For Co2CuS4 (spinel), the pressure is sought at which the lattice parameter a equals 9.223 Å within 0.010 Å. All runs use PBEsol in the unnamed code. Of all possible settings, only 0, 2.5, 5 and 10 GPa are covered by calculations.

The search begins at 0 GPa, with a result of 9.328 Å. At this point the value is too high. From physics, pressure usually shortens the lattice parameters, so 5 GPa comes next, with a result of 9.221 Å. The search is complete after two runs, since the result lies within the tolerance. An exact value of 9.223 Å corresponds, by interpolation, to about 4.91 GPa.